Target: a shear modulus of 20 GPa within 1 GPa. Candidates: 11 crystals that contain tin. Calculations: PET-OMat-S+D3(BJ), UPET, one at a time. For each candidate, the volume per atom is already available from earlier calculations:

```
candidate     structure  volume per atom (Å³)
Zr3SnSe7S          P3m1                  24.4
SnPbI6               R3                  40.9
SnPbI4             P2/m                  41.1
Cd5SnSeS5            Cm                  25.9
SnS2          CdI2 type                  22.6
Zr2Sn3Se5S5        P3m1                  23.9
Cs4SnPb3Br12      Im-3m                  41.1
K2MgSnF6           C2/m                  15.7
ZrSnSe2S2         P-3m1                  23.4
ZrSnN2Cl2          C2/m                  17.5
HfSnS4            P-3m1                  22.1
```

Earlier results for crystals that contain tin show that those with a larger volume per atom mostly have a lower shear modulus. This guides the choice among the candidates.

The first candidate is Cs4SnPb3Br12. Its shear modulus: 8 GPa. Too low, so a crystal with a smaller volume per atom is next: Cd5SnSeS5, with volume per atom 25.9 Å³. It gives 12 GPa. The result falls short of the target. Next: K2MgSnF6, whose volume per atom is smaller (15.7 Å³). Result: 20 GPa. This meets the target of 20 GPa, so the search ends with this crystal.